## Tuning the ionisation energy of SiO2 (rutile) by thickness of a film with (100) faces

The question is which thickness of a film with (100) faces brings the ionisation energy of SiO2 (rutile) to 8.738 eV, within 0.020 eV. Each run uses PBEsol in Quantum ESPRESSO. Available settings for runs: 4.2, 6.3, 8.4 and 10.5 Å, and none in between.

Run one: 8.4 Å, with 8.651 eV.
One run cannot tell which way raises the value. A run at 6.3 Å gives 8.745 eV.
This is within tolerance of the target, 8.738 eV, and the search ends after two runs.